### Matching a desired maximum zone-centre phonon frequency without LO shift within a set of crystals of two elements

Among 14 crystals of two elements, I looked for one with a maximum zone-centre phonon frequency without LO shift of 828.8 cm⁻¹ within 30.0 cm⁻¹, calculating the maximum zone-centre phonon frequency without LO shift with r2SCAN in VASP for one candidate at a time.

The following table gives the previously calculated bulk modulus for each candidate.

```
candidate,bulk modulus (GPa)
ScAs (rock salt),92
ZrB2 (P6/mmm),243
NiSe (P4_2/mmc),94
HgSe (zinc blende),50
CoSi2 (fluorite),199
MgSe (rock salt),67
SiO2 (Pa-3),351
AlSb (wurtzite),56
VNi2 (Immm),232
V2In (I4/mmm),145
KI (CsCl type),15
GaN (P4_2/mnm),185
WSe3 (P6/mmm),63
PtRu3 (Cu3Au type),323
```

Among crystals of two elements, a higher bulk modulus has in earlier calculations mostly gone together with a higher maximum zone-centre phonon frequency without LO shift, and I relied on this to choose the next candidate.

1. I began with GaN and found a maximum zone-centre phonon frequency without LO shift of 749.8 cm⁻¹.
2. The value falls short of the target. I therefore chose a candidate with a higher bulk modulus, namely VNi2 (232 GPa), and obtained 280.5 cm⁻¹.
3. The calculation for VNi2 departs from the rule of thumb, moving away from the target. Other factors besides the bulk modulus evidently play a role. I proceeded with the search. With the result too low, I selected SiO2, which has a higher bulk modulus of 351 GPa. It yielded 833.5 cm⁻¹.

This crystal is therefore the one I was looking for.